# The defect formation energy of point defects in crystals that contain germanium and selection of a candidate with the target value

For a set of 12 point defects in crystals that contain germanium, a candidate with a defect formation energy of -0.904 eV, within 0.100 eV, was sought. The calculations were performed with CP2K and LDA, one candidate at a time. Values of the maximum shift of a host atom are available from earlier calculations for all candidates and are collected in the following table.

```
candidate   crystal structure                                             defect  max. shift of a host atom (Å)
Ti5Ge3               P6_3/mcm                   H interstitial, cell of 33 atoms                           0.01
Ge3SnO8                  Cmmm  Sn-on-Ge antisite (site 1 of 2), cell of 24 atoms                           0.12
GeO2                 P4_2/mnm                        O vacancy, cell of 23 atoms                           0.11
GaGe2SbTe5               P3m1                       Sb vacancy, cell of 35 atoms                           0.24
Mg6SiGe2                 Immm                  Si interstitial, cell of 37 atoms                           0.35
Si7Ge3                     C2         Si vacancy (site 3 of 4), cell of 39 atoms                           0.35
Si2GeC                 P6_3mc                 Si-on-C antisite, cell of 32 atoms                           0.37
GeSb2Te4                  R3m        Te vacancy (next to 3 Sb), cell of 27 atoms                           0.17
ZnGeSb2                 I-42d                       Sb vacancy, cell of 31 atoms                           0.52
SiGe5                    Imm2        Ge vacancy (next to 4 Ge), cell of 29 atoms                           0.41
Sc2Ge2Te5               P-3m1                  Cu interstitial, cell of 37 atoms                           0.07
SiGe2SnO8                  P2  Si-on-Ge antisite (site 1 of 2), cell of 24 atoms                           0.08
```

Candidates were selected with the help of earlier results for point defects in crystals that contain germanium, which show that a larger maximum shift of a host atom mostly coincides with a higher defect formation energy.

The calculation for the Si interstitial in Mg6SiGe2, chosen as the first candidate, yielded 2.609 eV. The value being above the target, the next candidate was the H interstitial in Ti5Ge3, which has a smaller maximum shift of a host atom (0.01 Å). It gave -0.886 eV. Agreement within the tolerance was thereby obtained, and the search among the crystals was ended after two runs.